The question addressed here is which share of O replaced by N yields a lattice parameter c of 8.302 Å for Ba2HfTaO6 (P4/mmm), within 0.002 Å. It is answered by PBE calculations in VASP. Runs can be carried out at 0, 3.33, 8.33 and 16.67 % and at no other settings.

The search is started at 16.67 %, which yields 8.285 Å. A value that was too low was obtained at the extreme setting used first, so that only one side of the range was left to be searched. The calculation with 3.33 % gave 8.303 Å. The result therefore agrees with the target of 8.302 Å within the tolerance, so no further runs were made. In total, two runs were required.